For Cs6CuAuO2 (P-6m2), we look for the biaxial strain in the (0001) plane that gives a density of 4.850 g/cm³ (within 0.009 g/cm³). Calculations with PBEsol in VASP will tell us. Our choice is limited to -1, -0.5, 0, +0.5 and +1 %. Any other setting is outside what we can compute.

Our starting point is 0 %. There the value is 4.941 g/cm³. Physics tells us that stretching a crystal usually lowers its density. The value is too high, so we step to +0.5 %. The result is 4.897 g/cm³. A linear estimate gives about +1.03 %. We pick +1 %, the closest available setting. The run gives 4.853 g/cm³. This is within the tolerance, and the search ends. In total we made three runs.